# Selecting from crystals of three elements a crystal of given elastic constant C33

The question is which of 8 crystals of three elements has an elastic constant C33 of 52 GPa, to within 10 GPa. The elastic constant C33 is calculated for one candidate at a time with SIESTA at the LDA level. The table below lists the mean nearest-neighbour distance of each candidate, taken from calculations carried out previously.

```
candidate	mean nearest-neighbour distance (Å)
AgInTe2 (I-42d)	2.73
AlIn2N3 (I-4m2)	2.03
HfTiS4 (P-3m1)	2.45
Zn2TeS (P3m1)	2.41
MgCd2Se3 (P3m1)	2.57
ZrMoN2 (P-6m2)	2.17
GeSnPb2 (P-4m2)	2.79
CdSiN2 (R3m)	1.82
```

Earlier results for crystals of three elements show that those with a larger mean nearest-neighbour distance mostly have a lower elastic constant C33, and this guides the choice of candidate. The calculation for Zn2TeS, the first candidate, yields 126 GPa. As the result exceeds the target, the next candidate should have a larger mean nearest-neighbour distance. MgCd2Se3, with 2.57 Å, yields 87 GPa. The two most recent results, taken as lying on a straight line, indicate a mean nearest-neighbour distance of approximately 2.71 Å. AgInTe2, with 2.73 Å, is closest to this and yields 64 GPa. Being too high, the result points towards a larger mean nearest-neighbour distance. The choice falls on GeSnPb2 (2.79 Å), which gives 57 GPa. The target of 52 GPa is matched to within the tolerance, and the search among the crystals stops here.